The question here is which of 14 crystals that contain carbon has a shear modulus of 85 GPa, within 7 GPa, where the shear modulus is calculated with MACE-MPA-0 in MACE 0.3.16 one candidate at a time. Earlier calculations already give the formation energy of each candidate, as listed in the table below.

```json
[
  {"candidate": "ZrTi2VC2N2", "structure": "P2/m", "formation energy (eV/atom)": -1.192},
  {"candidate": "HfTaC", "structure": "P3m1", "formation energy (eV/atom)": -0.655},
  {"candidate": "TiNb2CN2", "structure": "I4mm", "formation energy (eV/atom)": -1.101},
  {"candidate": "Ti2V2WC5", "structure": "R-3m", "formation energy (eV/atom)": -0.561},
  {"candidate": "Zr2Ti2CN3", "structure": "R-3m", "formation energy (eV/atom)": -1.527},
  {"candidate": "TaNbCN", "structure": "P-6", "formation energy (eV/atom)": -0.565},
  {"candidate": "Nb3Ga2Fe3C2", "structure": "P-4m2", "formation energy (eV/atom)": -0.138},
  {"candidate": "TiVC", "structure": "R3m", "formation energy (eV/atom)": -0.535},
  {"candidate": "TiTaNbC3", "structure": "Imm2", "formation energy (eV/atom)": -0.739},
  {"candidate": "Ta2NbC3", "structure": "Immm", "formation energy (eV/atom)": -0.612},
  {"candidate": "TiTaMoC3", "structure": "P3m1", "formation energy (eV/atom)": -0.521},
  {"candidate": "Si4Ge2SnC", "structure": "Cm", "formation energy (eV/atom)": 0.260},
  {"candidate": "HfTa3As2C2", "structure": "P3m1", "formation energy (eV/atom)": -0.395},
  {"candidate": "Si2Ge2SnC", "structure": "P3m1", "formation energy (eV/atom)": 0.280}
]
```

The choice is guided by a pattern seen in earlier results for crystals that contain carbon: a higher formation energy mostly comes with a lower shear modulus.

A first calculation for Nb3Ga2Fe3C2 gives a shear modulus of 71 GPa. Below target. A candidate with a lower formation energy is taken: HfTa3As2C2, formation energy = -0.395 eV/atom, giving 85 GPa. This crystal therefore fulfils the search, which ends after two runs.